We sought the pressure at which the lattice parameter c of BaCuSnO4 (I4mm) reached 12.8541 Å to within 0.0200 Å, using PET-OMAD-S calculations in UPET. Runs were possible only at 0, 2.5, 5 and 10 GPa.

The search began at 0 GPa, with a result of 12.9572 Å. The result so far was too high. It is known that pressure usually shortens the lattice parameters, so 5 GPa was chosen next and gave 12.7367 Å.

A straight line through the last two runs reached the target at about 2.3 GPa. The nearest available setting was 2.5 GPa, which gave 12.8410 Å. The value was within the tolerance, which ended the search.